### Screening of crystals of the Cu3Au type by maximum atomic spin moment

The aim was to find which of 13 crystals of the Cu3Au type had a maximum atomic spin moment of 0.51 μB, within 0.10 μB. The maximum atomic spin moment was calculated with LDA (VWN) in FLEUR for one candidate at a time. These calculations were performed on structures relaxed in advance with PBEsol.

For each candidate, the density of states near the Fermi level obtained in earlier calculations is listed in the table that follows.

\begin{tabular}{lr}
\hline
candidate & DOS within 0.2 eV of the Fermi level (states/eV per atom) \\
\hline
GaFe3 & 0.595 \\
CoPt3 & 1.383 \\
Ni3Pt & 1.726 \\
NiPt3 & 1.613 \\
Fe3Pt & 1.391 \\
Fe3W & 1.315 \\
GdSn3 & 0.696 \\
MnPt3 & 0.871 \\
Mn3Pt & 1.418 \\
Fe3Sn & 0.907 \\
FeCo3 & 1.298 \\
Fe3Ge & 0.891 \\
Fe3Si & 1.146 \\
\hline
\end{tabular}

The choice of candidates was guided by earlier results for crystals of the Cu3Au type, in which the maximum atomic spin moment was mostly smaller where the density of states near the Fermi level was higher.

For GaFe3, the first candidate, the calculated maximum atomic spin moment was 2.29 μB.

As the value exceeded the target, the next candidate was Fe3Sn, whose density of states near the Fermi level was higher at 0.907 states/eV per atom. The result was 2.15 μB.

The value lay above the target, so the search moved to a higher density of states near the Fermi level. For Fe3W, with 1.315 states/eV per atom, the calculation gave 0.45 μB.

This result identified the crystal that had been sought, after three runs.